A band gap target and a screen of crystals that contain magnesium

To find a crystal among 11 crystals that contain magnesium with a band gap of 1.556 eV (within 0.070 eV), I calculated candidates one at a time using PBE in the unnamed code. The table below lists the formation energy of each candidate, as known from earlier calculations.

| candidate | structure | formation energy (eV/atom) |
|---|---|---|
| LaMg | CsCl type | -0.1197 |
| MgZnCd2S4 | Amm2 | -0.8544 |
| Mg2HgGeO4 | R3m | -1.5954 |
| MgZrTlAg | F-43m | -0.0433 |
| MgAg2SiS4 | Pmn2_1 | -0.6625 |
| Mg6TeSe4S | P3m1 | -1.2066 |
| Mg2ZnCdTe4 | P1 | -0.6589 |
| Mg2Zn3CdO6 | C2 | -1.7315 |
| Mg2SiGeO6 | R3 | -2.3858 |
| MgNi3C | Pm-3m | -0.1620 |
| Li2MgBi | P4/mmm | -0.3519 |

Among crystals that contain magnesium, a higher formation energy mostly goes with a smaller band gap, at least in earlier results. That is a useful guide here.

1. The first candidate is Mg2SiGeO6, and its band gap comes out as 4.417 eV.
2. Since the result is above the target, I picked MgZnCd2S4, with a higher formation energy of -0.8544 eV/atom, and got 1.769 eV.
3. From a linear estimate, the target should be near a formation energy of -0.7312 eV/atom. Among the remaining crystals, MgAg2SiS4 (-0.6625 eV/atom) is closest and gives 1.581 eV.

With that, the search is over, since this crystal meets the target within tolerance.